The task was to find, by calculation with PBE in VASP 6.6.1, the biaxial strain in the (0001) plane at which Bi4Te3 (R-3m) has a density of 8.203 g/cm³ within 0.020 g/cm³. I should say that runs are possible at -3, -1.5, 0, +1.5 and +3 % and at nothing in between.

I started at 0 %, which gave 8.032 g/cm³. Up to now the value is too low. It is known that stretching a crystal usually lowers its density. Following that, the search moves on to -3 %, where the result is 8.206 g/cm³. That meets the target within the tolerance, so there was no need to go further. In all, the search used two runs.